**Search over share of In replaced by Al for a given density in GaIn3N4 (Pm)**

PBE calculations in VASP are used to find at which share of In replaced by Al the density of GaIn3N4 (Pm) equals 5.093 g/cm³, within 0.100 g/cm³. The accessible settings are limited to 0, 33.3, 66.7 and 100 %, and no intermediate values can be run.

At 33.3 %, the first run gives 5.847 g/cm³.

To find the direction, a second run is made at 66.7 %, because the first value is too high. The result is 5.031 g/cm³.

This meets the target of 5.093 g/cm³ within the tolerance, and no further runs are needed after two runs.

For exactly 5.093 g/cm³, interpolation between runs gives about 64.2 %.